# A search among crystals that contain tantalum for a given minimum direct gap

The study searches 11 crystals that contain tantalum for one with a minimum direct gap of 4.081 eV, within 0.200 eV. We compute the minimum direct gap for one candidate after another, using G0W0@PBEsol in VASP 6.6.1. A relaxation with PBE precedes these calculations and fixes the structures. The following table lists the mean atomic mass, known beforehand for every candidate.

```
candidate   structure  mean atomic mass (u)
Li2TaNbO6        Amm2                 38.37
Li2TaNbO6          R3                 38.37
K2TaNbO6         P4mm                 44.80
ScTaPd2Pb2        R3m                142.19
ScTaO4           Cmmm                 48.32
TaTl3Se4        I-43m                138.75
LiTaO3            R-3                 47.18
ScTaPd2Si2        R3m                 82.49
YTaO4           P-4m2                 55.64
Ba2YTaO6        Fm-3m                 64.05
Li2TaNbS6          R3                 48.01
```

Among crystals that contain tantalum, a higher mean atomic mass mostly goes with a smaller minimum direct gap, according to earlier results. The search uses this to pick the next candidate.

The first candidate is Li2TaNbO6 (Amm2), and its minimum direct gap comes out as 5.721 eV. The result exceeds the target. We therefore pick ScTaPd2Si2, whose mean atomic mass is higher at 82.49 u, and obtain 1.604 eV. A linear estimate from the last two results suggests a mean atomic mass of about 55.95 u. Among those left, YTaO4 is closest with 55.64 u. Its result is 4.176 eV. With this result the search finds its crystal and stops after three runs.